Which of 12 crystals that contain zirconium has an effective hole mass of 1.34 mₑ, to within 0.04 mₑ? The effective hole mass is calculated for one candidate at a time, with PBEsol in FLEUR. Before these calculations, all structures were relaxed using r2SCAN. The table below lists the band gap of every candidate, taken from earlier calculations.

| candidate | structure | band gap (eV) |
|---|---|---|
| BaZrAl2O6 | P4/mmm | 1.7 |
| ZrSiC2 | R3m | 1.0 |
| ZrCoBi | half-Heusler | 1.0 |
| LiZrAlPd | F-43m | 0.8 |
| ZrGeO4 | R-3m | 1.7 |
| Ca2ZrTiO6 | P4/mmm | 1.7 |
| MgZrN2 | P3m1 | 2.2 |
| CaZrTiPbO6 | I-4 | 2.5 |
| ZrAlAu | half-Heusler | 0.5 |
| Ca2ZrTiO6 | Fm-3m | 2.4 |
| Zr3TiO8 | P4/mmm | 1.4 |
| ZrPdGe | half-Heusler | 0.7 |

Previous work on crystals that contain zirconium shows that a larger band gap mostly comes with a larger effective hole mass, which gives us a sensible order in which to try the candidates.

For MgZrN2, the first candidate, the calculated effective hole mass is 0.56 mₑ. The result is below the target, so we move to a crystal with a larger band gap. We choose CaZrTiPbO6 (2.5 eV), which gives 1.34 mₑ. The target of 1.34 mₑ is met within the tolerance, so this is the crystal we wanted.